# Search of crystals that contain nitrogen for a given minimum direct gap

Target: a minimum direct gap of 0.81 eV within 0.05 eV, among 11 crystals that contain nitrogen. Each candidate is calculated in turn with LDA in CP2K. All calculations use structures relaxed earlier with PBE.

The candidates, with their known mean atomic mass:

| candidate | structure | mean atomic mass (u) |
|---|---|---|
| YSc2AlN4 | C2/m | 32.73 |
| Sc8AlInN10 | R-3m | 32.08 |
| Ge2SnN4 | R3m | 45.71 |
| AlGa4InN6 | P3m1 | 42.06 |
| Sc2GaInN4 | Pmm2 | 41.31 |
| ScB4N5 | R3m | 15.82 |
| La4S3N2 | Pnnm | 75.54 |
| MgSiN2 | Pna2_1 | 20.10 |
| ScGa2N3 | P6_3mc | 37.74 |
| Sc2AlGaIn2N6 | Cm | 41.69 |
| Ga6AsN5 | P31m | 46.94 |

The choice is guided by earlier results for crystals that contain nitrogen: where the mean atomic mass is higher, the minimum direct gap is mostly smaller.

The search starts with Sc2AlGaIn2N6, whose minimum direct gap comes out as 1.64 eV. This is too high, so a crystal with a higher mean atomic mass comes next: Ge2SnN4, with 45.71 u. It gives 0.83 eV. The result is within the tolerance, and this crystal is the one sought.